# Adjusting share of N replaced by As to reach a chosen density in LaN (rock salt)

I wanted to find the share of N replaced by As at which the density of LaN (rock salt) reaches 6.39 g/cm³, within 0.04 g/cm³, using PBEsol calculations in VASP 6.6.1. Only the settings 0, 25, 50, 75 and 100 % are open to me for calculations.

At 0 %, the first result was 7.05 g/cm³. Because the first result was too high at the extreme setting, only one side of the range is left to search. I took 50 % next and obtained 6.40 g/cm³. The result lies within the tolerance of the target, so no further runs are needed.